Using PBE in CP2K, candidates from 15 crystals that contain germanium are calculated one after another to find an effective electron mass of 0.197 mₑ, within 0.010 mₑ. The crystal structures had been relaxed with PBEsol before these calculations. Each candidate's minimum direct gap, known from earlier calculations, appears in the following table.

```
candidate            minimum direct gap (eV)
Hf2SiGeO8 (P3m1)                         3.7
ZrHfGeSnO8 (I-4)                         3.7
Si6GeC7 (R3m)                            3.2
Zr2HfGeO8 (P-4m2)                        1.1
ZrHfGe2O8 (Pmm2)                         1.1
SiGe2CN4O2 (P1)                          3.9
SiGeN2O (Cc)                             3.9
GePN3 (Amm2)                             1.1
ZrHfGe2O8 (I-4)                          4.2
GeO2 (P6_3/mmc)                          2.4
HfGe2SnO6 (P4/mmm)                       1.7
Sr2Ca2SiGe (Pmn2_1)                      0.4
SiGe2SnO8 (Cmmm)                         1.8
HfGeO4 (P2/c)                            3.6
Cu2GeO2 (C2/c)                           1.2
```

The choice draws on earlier results for crystals that contain germanium: those with a larger minimum direct gap mostly show a larger effective electron mass. For Cu2GeO2, the first candidate, the effective electron mass comes out as 0.482 mₑ. Too high. Next comes Sr2Ca2SiGe, whose minimum direct gap is smaller, at 0.4 eV, and its result is 0.193 mₑ. Here the search stops, since this crystal meets the target within the tolerance.